The task is to find the strain along [11-20] under uniaxial stress at which CaTi4S8 (R-3m) has a uniaxial stress of −1.9 GPa, within 0.2 GPa. I use PBE in SIESTA 5.4.2 for the calculations. Keep in mind that the calculations cover just -2, -1, +1 and +2 %. Values in between were not computed.

I begin with +1 %, which yields 1.1 GPa. The value so far is too high. Since more stretching needs more tensile stress, I know which side to search on, and I try −1 % next. It gives −1.2 GPa.

A straight line through the last two runs reaches the target at about −1.6 %. The nearest setting available is −2 %, and it gives −2.4 GPa. No setting reaches the target within the tolerance. The neighbouring settings −2 % and −1 % give results on either side of −1.9 GPa, but neither is close enough. The closest is −2 %, with −2.4 GPa. A straight line between the two results reaches −1.9 GPa at about −1.6 %.